At which share of Te replaced by Se does the mean nearest-neighbour distance of Bi2Sb2Te3S3 (Cm) reach 2.692 Å, within 0.004 Å? I answer this with LDA calculations in CP2K. Keep in mind that the calculations cover just 0, 33.3, 66.7 and 100 %. Values in between were not computed.

The first calculation is at 0 %. It gives 2.712 Å. Too high on the first run, at a setting that cannot be pushed further: so the remaining candidates all lie on one side. The next run uses 66.7 % and gives 2.647 Å.

The linear estimate from the last two runs is about 21 %. I use 33.3 %, the nearest available setting, which gives 2.694 Å. This meets the target of 2.692 Å within the tolerance, and the search stops.

The following table gathers the runs described above, listed in the order I ran them.

```
share replaced (%)	mean nearest-neighbour distance (Å)
0	2.712
66.7	2.647
33.3	2.694
```